This section searches for the pressure that gives CaAl2SnO6 (R32) a density of 5.453 g/cm³, within 0.020 g/cm³, using rigid-ion Morse in LAMMPS. Runs are limited to 0, 5, 10 and 15 GPa, and no other setting can be chosen.

A first run at 10 GPa yields 5.345 g/cm³.

The next run uses 15 GPa. It was chosen because the value so far is too low and because pressure raises the density. The result is 5.451 g/cm³. With that, the target is reached within the tolerance and the workflow stops.